Selecting from crystals of space group Pnc2 that contain oxygen a crystal of given volume per atom

To identify, among 13 crystals of space group Pnc2 that contain oxygen, a crystal with a volume per atom of 10.56 Å³ to within 0.10 Å³, MACE-MPA-0 calculations in MACE 0.3.16 are carried out for one candidate after another.

The mean atomic mass is already known for every candidate and is listed in the following table.

| candidate | mean atomic mass (u) |
|---|---|
| ScTaO4 | 48.32 |
| HfTiO4 | 48.39 |
| TaNbAl2O8 | 37.98 |
| NbAlO4 | 30.65 |
| TiGeO4 | 30.75 |
| HfSnO4 | 60.20 |
| Ti2TaNbO8 | 41.47 |
| Y4S3O3 | 49.98 |
| SnSiO4 | 35.13 |
| LuTaO4 | 69.99 |
| GeSnO4 | 42.56 |
| TiNbO4 | 34.13 |
| Y2TaNbO8 | 48.30 |

Which candidate to try is decided with reference to crystals of space group Pnc2 that contain oxygen, for which earlier work shows that a higher mean atomic mass is mostly accompanied by a larger volume per atom.

Starting with ScTaO4, one obtains a volume per atom of 11.95 Å³. As the result exceeds the target, the next candidate should have a lower mean atomic mass. Ti2TaNbO8, with 41.47 u, yields 11.35 Å³. The two most recent results, taken as lying on a straight line, indicate a mean atomic mass of approximately 32.45 u. TiNbO4, with 34.13 u, is closest to this and yields 11.48 Å³. The result for TiNbO4 has moved away from the target, contrary to the rule of thumb, so the mean atomic mass is evidently not all that matters. The search continues nonetheless. To lower the result, a candidate with a lower mean atomic mass is needed, and NbAlO4 (30.65 u) is calculated next, giving 10.51 Å³. The target of 10.56 Å³ is matched to within the tolerance, and the search among the crystals stops here.